Calculations with r2SCAN, performed in VASP 6.6.1, are used to locate the biaxial strain in the (001) plane at which ZnI2O6 (P2_1) has a volume per atom of 14.587 Å³, within 0.030 Å³. Within this study, a crystal can be computed at -1.5, -0.75, 0, +0.75 and +1.5 % only.

An initial run is made at +0.75 %, and it gives 14.870 Å³. It is well established that stretching a crystal usually gives it more volume. As the current result was too high, the setting 0 % was the sensible next choice, and it returned 14.730 Å³.

The two latest results, joined by a straight line, suggest about -0.77 %. At -0.75 %, the closest available value, the calculation gives 14.588 Å³. This meets the target within the tolerance, and three runs were needed in all.

The following table summarises each of these runs in turn, from the first to the last.

| strain (%) | volume per atom (Å³) |
|---|---|
| 0.75 | 14.870 |
| 0 | 14.730 |
| -0.75 | 14.588 |